**The mean nearest-neighbour distance of SiGe11 (Cm) as a function of biaxial strain in the (010) plane**

For SiGe11 (Cm), we want the biaxial strain in the (010) plane at which its mean nearest-neighbour distance equals 2.4386 Å within 0.0010 Å. Runs with Tersoff in LAMMPS 22 Jul 2025 settle this. Calculations were possible only at -1, -0.5, 0, +0.5 and +1 %.

The search begins at 0 %, with a result of 2.4324 Å.

The value so far is too low. Since stretching a crystal usually moves its atoms apart, the next setting should lie on the side that corrects this, so we try +0.5 %, which gives 2.4390 Å. With this result inside the tolerance, we can stop the search.